Controlling the lattice parameter a of ZnCd3Te3Se (R3m) through the pressure

We searched for the pressure that brought the lattice parameter a of ZnCd3Te3Se (R3m) to 4.442 Å, within 0.002 Å, using PBEsol calculations performed with VASP. The grid of settings comprised 0, 0.5, 1 and 1.5 GPa only.

A first calculation was made at 1.5 GPa and gave 4.396 Å.
The run so far had given a value that was too low. The next setting, 0.5 GPa, was taken on the side indicated because pressure usually shortens the lattice parameters. It yielded 4.426 Å.
From the last two points, a linear estimate put the target at roughly -0.03 GPa. The closest setting, 0 GPa, was used next and gave 4.442 Å.
The result met the target of 4.442 Å within the tolerance, so no further runs were made.